Which of 15 films that contain carbon had a density of states near the Fermi level of 0.48 states/eV per atom, to within 0.02 states/eV per atom, was determined by calculating one candidate at a time with PBEsol in Quantum ESPRESSO. Earlier calculations had already given the mean nearest-neighbour distance of every candidate. These values were as follows.

| candidate | crystal structure | film | mean nearest-neighbour distance (Å) |
|---|---|---|---|
| TiNbC2(10-10) | R-3m | 3.6 Å | 2.0453 |
| ZrTa2C3(10-10) | P-3m1 | 8.3 Å | 2.0857 |
| NbC(001) | rock salt | 8.9 Å | 2.1300 |
| Ti2CN(11-20) | R-3m | 6.0 Å | 1.9979 |
| Mo2SiC(100) | Pmn2_1 | 7.5 Å | 2.1204 |
| Ti2Mo2CN(100) | I-4m2 | 8.4 Å | 2.0099 |
| Hf4CN2(100) | I-4m2 | 11.3 Å | 2.2045 |
| ZrHf2CN(11-20) | R3m | 4.9 Å | 2.1110 |
| Ta2VC3(001) | Immm | 4.6 Å | 2.1193 |
| Zr2NbCN2(010) | Imm2 | 6.8 Å | 2.1852 |
| HfTiNbC3(110) | I4mm | 8.9 Å | 2.1446 |
| Ti4CN(100) | I-4m2 | 4.2 Å | 2.0571 |
| V2C(010) | Pbcn | 8.5 Å | 1.9577 |
| Hf5C2N3(110) | I4/mmm | 9.1 Å | 2.1837 |
| HfMoCN(11-20) | P3m1 | 4.5 Å | 2.0679 |

Since earlier results for films that contain carbon had mostly paired a larger mean nearest-neighbour distance with a lower density of states near the Fermi level, this relation was used to pick the next candidate.

Calculation began with Mo2SiC(100), whose density of states near the Fermi level came out at 0.75 states/eV per atom. The value lay above the target. Hf4CN2(100), with a larger mean nearest-neighbour distance of 2.2045 Å, was calculated next and gave 0.49 states/eV per atom. The result matched the target of 0.48 states/eV per atom within the tolerance, so this crystal was the one sought.